Screening crystals of three elements for a target effective hole mass

Which of 10 crystals of three elements has an effective hole mass of 1.86 mₑ within 0.06 mₑ is determined by TPSS calculations in VASP, one candidate at a time. Earlier calculations provide the band gaps below for the candidates.

```
candidate         band gap (eV)
ScGaN2 (R-3m)             1.471
GaInN2 (Pmc2_1)           0.332
ZrSiC2 (P3m1)             0.868
Al3As2P (P3m1)            1.463
AlGa5N6 (R3)              2.126
Al2SbAs (R3m)             0.631
Al2Ga3N5 (I-4m2)          2.434
AlInP2 (R3m)              1.432
MgCO3 (R-3c)              5.230
MgTiO3 (R3c)              3.413
```

In crystals of three elements, earlier results link a larger band gap mostly to a larger effective hole mass. This trend guides which candidate comes next.

The search begins with Al2SbAs, at 0.21 mₑ. The result is too low. Next is MgTiO3, whose band gap is larger (3.413 eV), giving 1.82 mₑ. With the target of 1.86 mₑ met within tolerance, this crystal ends the search. In total, two runs were made.